I wanted to find the share of Cu replaced by Ag at which TaCu3Te2S2 (Cmm2) had a lattice parameter c of 5.858 Å, to within 0.020 Å, and ran PBE calculations in GPAW to find it. Only the settings 0, 33.3, 66.7 and 100 % were available for runs, so I could not check anything in between.

I started at 100 %, which gave 6.278 Å. The result from the first run, made at an end setting, was too high. Because no setting existed past that end, the search could only continue in one direction, and 33.3 % gave 5.799 Å.

The target was bracketed by the runs at 33.3 % and 100 %. A run at 66.7 %, between those, gave 5.850 Å. The result was within the tolerance, which ended the search after three runs. If one interpolates between the runs, 5.858 Å exactly would fall at about 67.3 %.